Using VASP and AM05, the volume per atom of 9 crystals that contain tin is calculated one candidate at a time until a value of 9.4 Å³ within 0.7 Å³ is found. The mean atomic mass is already known for each candidate and is listed below.

```
candidate          mean atomic mass (u)
SnPbTeSe (P4/mmm)                 133.1
Si2GeSnO8 (Pmmm)                   31.3
SnGeSiC (Pmm2)                     57.9
Ge3SnS4 (C2/m)                     58.1
Cu5PdSn6 (P-3m1)                   94.7
Ge2SnC (P-6m2)                     69.0
SiGe4Sn3 (Fmm2)                    84.3
TaGeSnC (Pmm2)                     96.1
Be2SiSnN4 (I-4)                    27.6
```

Among crystals that contain tin, a higher mean atomic mass has mostly gone with a larger volume per atom in earlier results. The choice of candidate is guided by this. The volume per atom of Cu5PdSn6, taken first, comes out as 18.4 Å³. A lower mean atomic mass is sought because the last value is too high. The candidate SnGeSiC (57.9 u) is taken and gives 18.0 Å³. As the last value lies above the target, Be2SiSnN4, with a lower mean atomic mass of 27.6 u, follows. It yields 9.6 Å³. This crystal is therefore the one sought, and the search ends after three runs.